For Ta2Nb3N5 (P-6m2), the volume per atom is to be brought to 10.680 Å³, within 0.020 Å³, by choosing the biaxial strain in the (0001) plane. Calculations with r2SCAN in the unnamed code at different settings settle the question. Calculations are available only at -2.25, -1.5, -0.75 and 0 %, so the answer has to be chosen from among these settings.

At 0 %, the first run gives a value of 10.827 Å³. We know that stretching a crystal usually gives it more volume. With the value so far too high, this tells us to continue with -1.5 %, and that run yields 10.561 Å³. A linear estimate based on the last two runs gives about -0.83 %. The nearest possible setting, -0.75 %, yields 10.693 Å³. The result agrees with 10.680 Å³ to within the tolerance, and no further runs are needed.